We calculate the in-plane stress of MgSiO3 (R3c) with PBE in VASP at several values of the biaxial strain in the (0001) plane, and stop when it reaches 12.4 GPa within 1.0 GPa. We restrict the search to -2.4, -1.2, +1.2 and +2.4 %, since the setup allows runs at these settings only.

At +1.2 %, the first calculation yields 6.2 GPa.

The current value is too low, and more stretching needs more tensile stress. The next run therefore uses +2.4 % and returns 11.9 GPa. The value is close enough to 12.4 GPa, so no further runs follow.